Matching a target elastic constant C44 within crystals of space group P4/mmm

Among 15 crystals of space group P4/mmm, I look for one whose elastic constant C44 is 131.6 GPa within 4.0 GPa. Each candidate gets its own PET-OMat-S calculation in UPET 0.3.1.

I list below the known volume per atom of the candidates, as obtained in earlier calculations.

```
candidate  volume per atom (Å³)
Zn2CdNi                    15.3
Mn2CdNi                    14.9
CsMg4P3                    25.6
Ga3Co2Ir                   12.8
La2MnAlO6                  11.6
Co7Cu                      11.0
Ga3Ni9C                    11.2
HfCo2Si                    12.9
Mn2ZnAg                    15.1
CaSn2Pb                    28.3
Ti2MnFe                    13.1
TiNb4Ru5                   15.8
Fe2Pd9Pt                   14.9
LaPd2As2                   20.0
Al3Ni12Hg                  11.7
```

The choice follows what earlier results show for crystals of space group P4/mmm, namely that the elastic constant C44 tends to fall as the volume per atom rises.

First I calculate Zn2CdNi and get 30.4 GPa.

That is too low, so I take a crystal with a smaller volume per atom next: Ga3Ni9C, whose volume per atom is 11.2 Å³. It gives 83.5 GPa.

The result is below the target. Next is Co7Cu, with a smaller volume per atom of 11.0 Å³, which gives 131.2 GPa.

That matches the target of 131.6 GPa within the tolerance, and I stop after three runs.